## Finding the pressure that gives MgZnO2 (R3m) a chosen band gap

We ask at which pressure the band gap of MgZnO2 (R3m) reaches 1.673 eV, within 0.007 eV, and answer with PBEsol calculations in VASP. Runs are available at 0, 2, 4 and 8 GPa and at no other setting, so the answer must be one of these.

The first run, at 2 GPa, gives 1.635 eV.

We fall short of the target, but one point does not tell us which way to move. A second run at 8 GPa gives 1.732 eV.

We fit a straight line to the last two runs and read off about 4.4 GPa. The run at 4 GPa, nearest to that, gives 1.669 eV.

This is within the tolerance, so the search stops here.

Here are all the runs from this section, in the order we carried them out.

| pressure (GPa) | band gap (eV) |
|---|---|
| 2 | 1.635 |
| 8 | 1.732 |
| 4 | 1.669 |